**Zirconium-doped crystals: looking for a chosen maximum gap near the Fermi level**

The aim is to find, among 8 zirconium-doped crystals, one whose maximum gap near the Fermi level is 0.589 eV to within 0.100 eV. Each candidate is calculated in turn with PBEsol, using the unnamed plane-wave code.

Below is the distance to the site's neighbours of each candidate, as found in earlier calculations.

| candidate | crystal structure | defect | mean distance to neighbours (Å) |
|---|---|---|---|
| MgTa2O6 | P4_2/mnm | Zr-doped, cell of 36 atoms | 2.0777 |
| GaIn3O6 | R3 | Zr-doped, cell of 40 atoms | 2.1203 |
| Ta3N5 | Cmcm | Zr-doped, cell of 48 atoms | 2.1610 |
| Sc2Au2GeSn | P-4m2 | Zr-doped, cell of 24 atoms | 2.7068 |
| Sc3Zn2InO8 | Cm | Zr-doped, cell of 28 atoms | 2.0241 |
| Li2TaNbO6 | R3 | Zr-doped, cell of 40 atoms | 2.0806 |
| LaY3O6 | P3m1 | Zr-doped, cell of 40 atoms | 2.0982 |
| TiZnO3 | R3c | Zr-doped, cell of 40 atoms | 2.0185 |

Among zirconium-doped crystals, a larger distance to the site's neighbours has mostly gone with a smaller maximum gap near the Fermi level in earlier results. We use that to guide the choice.

The first candidate is Zr-doped Sc3Zn2InO8, and its maximum gap near the Fermi level comes out as 2.239 eV.

Being too high, this points towards a larger distance to the site's neighbours. The candidate Zr-doped Ta3N5, with a distance to the site's neighbours of 2.1610 Å, gives 1.223 eV.

The result is too high, so the next distance to the site's neighbours should be larger. Zr-doped Sc2Au2GeSn has 2.7068 Å. It gives 0.283 eV.

No candidate left to try has a distance to the site's neighbours between 2.1610 Å and 2.7068 Å, which is where the results so far and the search rule place the wanted crystal. The search therefore ends without finding it. For reference, the closest value was 0.283 eV, for Zr-doped Sc2Au2GeSn.